### Finding the biaxial strain in the (001) plane that gives LaNbSi2O8 (I-4m2) a chosen mean nearest-neighbour distance

This page records a search for the biaxial strain in the (001) plane at which the mean nearest-neighbour distance of LaNbSi2O8 (I-4m2) comes to 1.7667 Å, with a tolerance of 0.0005 Å. All runs use PBE in GPAW 26.7.0. The set of possible runs is fixed: 0, +0.75, +1.5 and +2.25 %.

Starting at 0 %, the result is 1.7624 Å. So far the result is too low, and we know that stretching a crystal usually moves its atoms apart. That points to +0.75 % as the next setting. It gives 1.7652 Å. On a straight line through the two most recent points, the target would be met at about +1.15 %. The closest available setting, +1.5 %, gives 1.7679 Å. None of the available settings is within the tolerance. The target, 1.7667 Å, falls between the results for +0.75 % and +1.5 %, and these two are neighbours. Of the two, +1.5 % is closer, with 1.7679 Å. Drawing a straight line between the two results gives about +1.17 % for the target.